## Finding a target effective electron mass among crystals that contain aluminium

The question was which of 14 crystals that contain aluminium had an effective electron mass of 2.021 mₑ, within 0.080 mₑ. It was answered by PBE calculations in VASP, one candidate after another. Values of the band gap were available from earlier calculations for all candidates. They are collected in the table below.

| candidate | structure | band gap (eV) |
|---|---|---|
| Al3InAs3P | R3m | 0.9 |
| Al3Ga2InN6 | Pm | 1.8 |
| YScAlGaN4 | P2/m | 0.7 |
| Al6GaBP8 | P-42m | 1.3 |
| AlGa3InN5 | R3m | 0.8 |
| KZr2AlO6 | Amm2 | 3.3 |
| YScAlInO6 | R3 | 3.7 |
| LaSc2AlO6 | P3m1 | 3.0 |
| Al2GaAs2P | I-4m2 | 1.3 |
| Al4P3N | P-43m | 0.6 |
| Sc3AlGaN5 | R3m | 0.7 |
| Al3In3As4P2 | C222 | 0.8 |
| Lu2ScAlO6 | P4/mmm | 2.6 |
| La2AlGaO6 | R-3 | 4.3 |

Candidates were chosen using a trend seen in earlier results for crystals that contain aluminium, where a larger band gap mostly came with a larger effective electron mass.

The first candidate was Al4P3N, with an effective electron mass of 0.217 mₑ.

Since the value was too low, La2AlGaO6 was calculated next, as its band gap of 4.3 eV was larger. The result was 2.005 mₑ.

The value was within the tolerance, so this crystal was taken as the result of the search.